## Crystals that contain silicon selected by their band gap

The aim is to find, among 13 crystals that contain silicon, a crystal with a band gap of 7.490 eV, allowing 0.200 eV. Calculations with HSE03 in VASP are done for one candidate after another. The structures used here had previously been relaxed with PBEsol.

We start from the mean atomic mass of the candidates, which is known and listed here.

| candidate | structure | mean atomic mass (u) |
|---|---|---|
| SiO2 | P3_221 | 20.0 |
| Si2GeSnO8 | P-4m2 | 31.3 |
| Si3Ge2Sn | P3m1 | 58.0 |
| Hf2TiSiO8 | I-4m2 | 46.7 |
| YScSi2O7 | C2/m | 27.5 |
| Si3N4 | Fd-3m | 20.0 |
| Si2Sn | I-4m2 | 58.3 |
| HfNiSi | half-Heusler | 88.4 |
| Hf3Si2GeN8 | Pm | 55.5 |
| SiC | P6_3mc | 20.0 |
| WMoSi4 | P2 | 65.4 |
| MoSi2 | P6_222 | 50.7 |
| Si2Ge | I-4m2 | 42.9 |

Earlier results for crystals that contain silicon show that those with a higher mean atomic mass mostly have a smaller band gap. This trend guides the choice among the candidates.

A first calculation on Hf2TiSiO8 yields 5.268 eV. As the value is too low, the next candidate should have a lower mean atomic mass. For YScSi2O7, with 27.5 u, the calculation gives 6.373 eV. Since the value is too low, we move to a crystal with a lower mean atomic mass, namely SiO2 at 20.0 u. Its result is 7.438 eV. This crystal is therefore the one being looked for, and the search stops.